**Search over share of Ta replaced by V for the lattice parameter c of Ta5NbC3 (Cm)**

Ta5NbC3 (Cm): vary share of Ta replaced by V until the lattice parameter c is 4.918 Å (tolerance 0.003 Å). Calculated with SevenNet-l3i5 using SevenNet. Runs are available only at 0, 5, 10 and 20 %.

Start at 10 %. Result: 4.944 Å. High by more than the tolerance. Second point at 5 %: 4.956 Å. Estimate by straight line: 20.8 %. Next run at 20 %: 4.919 Å. That meets the tolerance. No further runs needed.